Screening crystals of space group Cmcm that contain oxygen by minimum direct gap

I have 8 crystals of space group Cmcm that contain oxygen to choose from and want one with a minimum direct gap of 3.0 eV, within 0.1 eV. The minimum direct gap is calculated with PBEsol in Quantum ESPRESSO, candidate by candidate. From earlier calculations I already know the mean nearest-neighbour distance of each candidate:

| candidate | mean nearest-neighbour distance (Å) |
|---|---|
| Li4TiO4 | 1.88 |
| NaH2IO2 | 1.91 |
| Ti3N2O3 | 1.95 |
| CsAgO | 2.34 |
| NaIBr2O2 | 2.20 |
| KTaO3 | 2.02 |
| Y3NbO7 | 2.08 |
| NaICl2O2 | 2.14 |

For crystals of space group Cmcm that contain oxygen, earlier results suggest that the minimum direct gap is mostly smaller where the mean nearest-neighbour distance is larger. I let this guide the search.

First I calculate Li4TiO4, which gives 4.7 eV.

Since the value is too high, I choose a crystal with a larger mean nearest-neighbour distance, namely Y3NbO7 at 2.08 Å. Its result is 3.0 eV.

So this is the crystal the search was after, and I stop here.